For GeSb2Se4 (I-4m2), where does the mean nearest-neighbour distance hit 2.7870 Å, to within 0.0010 Å, as we vary the pressure? We find out with PBEsol in GPAW 26.7.0. Now, runs can be done at 0, 0.5, 1 and 1.5 GPa, but not at any other setting.

The first run is at 1 GPa, and it comes out at 2.7700 Å. What we have so far is too low. Physics helps here: pressure usually brings the atoms closer together. Following that, the next setting is 0.5 GPa, and it gives 2.7785 Å.

From the last two runs, a straight line suggests about 0.00 GPa. So 0 GPa is next, being the nearest we have, and it comes out at 2.7875 Å. This lands close enough to 2.7870 Å, so we are done after three runs.